Looking through crystals of space group C2/m for a given band gap

The question is which of 12 crystals of space group C2/m has a band gap of 1.02 eV, within 0.07 eV. The band gap is calculated for one candidate at a time with LAK in VASP. All structures had first been relaxed using PBEsol.

Each candidate's mean atomic mass is already available and appears in the table below.

```
candidate    mean atomic mass (u)
CdPb5Te6                      160
Sc4GaN5                        32
Pb2TeSe                       155
LiCrS2                         31
HfW3O8                         72
In2ICl                         98
Mg3CdF8                        28
In5Sn                         115
TlBiTeSe                      155
SnPb3Te2Se2                   144
Ga2InN3                        49
HfTi2Nb3C6                     52
```

For crystals of space group C2/m, those whose mean atomic mass is higher have mostly had a band gap that is smaller, according to earlier results. That guides which candidate comes next. The calculation for HfW3O8, the first candidate, gives 0.00 eV. The value falls short, so I move to Sc4GaN5, where the mean atomic mass is lower (32 u). It gives 1.04 eV. This is the crystal that was looked for, so the search ends here.